**How the pressure can be chosen to give BN (P6_3/mmc) a required minimum direct gap**

In this example we ask at which pressure the minimum direct gap of BN (P6_3/mmc) reaches 3.08 eV, within 0.04 eV. We answer the question with calculations using GFN1-xTB in tblite. In the present case, a calculation can be run at 0, 1, 2 and 4 GPa only.

A first calculation is made at 0 GPa. The result is 3.35 eV. Since the first run sat at the edge of the available settings and its value was too high, the remaining settings all lie on one side. Of these, 2 GPa is tried next and gives 2.88 eV.

A straight line through the last two results reaches the target at about 1.1 GPa. The nearest available setting is 1 GPa, which gives 3.06 eV. Since this value is close enough to the target of 3.08 eV, the search is complete. It took three runs.